Using UPET with PET-OMAD-S, I looked for the pressure at which the change in volume per atom of BaSrTi2O6 (Amm2) came to -2.0 %, allowing a deviation of 0.3 %. Only the settings 2, 4, 6 and 8 GPa were available for runs, so I could not check anything in between.

I started at 6 GPa, which gave -4.0 %. Too low, and one point was not enough to know the direction. A second run at 2 GPa gave -1.5 %.

Since the target fell between the values at 2 GPa and 6 GPa, I tried 4 GPa, which lies in between. That gave -2.8 %. The search ended without a match. -2.0 % lay between the results for the neighbouring settings 2 GPa and 4 GPa, yet both missed it by more than the tolerance. I reported 2 GPa, which gave -1.5 %, as the closest. Linear interpolation between the two put the target at roughly 2.8 GPa.